Finding the biaxial strain in the (0001) plane that gives BN (P6_3/mmc) a chosen volume per atom

Our goal: tune the biaxial strain in the (0001) plane until the volume per atom of BN (P6_3/mmc) comes to 8.60 Å³, to within 0.03 Å³. Each run is a rev-vdW-DF2 calculation done in Quantum ESPRESSO. The list of possible settings is short: -3, -2, -1 and 0 %. Nothing outside that list can be run.

Starting at −3 %, we get 8.42 Å³.

Here the physics tells us where to go: stretching a crystal usually gives it more volume. Our value is too low, so we step to −2 % and get 8.61 Å³.

That is within the tolerance, and the search stops after two runs.